Calculations with PBEsol in GPAW determine the biaxial strain in the (0001) plane at which the maximum atomic spin moment of MnPdBiSb (P3m1) comes to 3.346 μB, within 0.009 μB. Runs are available only at -1.5, -0.75, 0, +0.75 and +1.5 %.

Starting at +0.75 % gives a value of 3.303 μB. With the result too low and only one run so far, a second is made at -0.75 %: 3.218 μB. A straight line through the last two runs reaches the target at about +1.51 %. The nearest available setting, +1.5 %, gives 3.343 μB. This lies within the tolerance of the target, so the search ends.

The following table gives every run described above, in order of execution.

```
strain (%)	max. spin moment of an atom (μB)
0.75	3.303
-0.75	3.218
1.5	3.343
```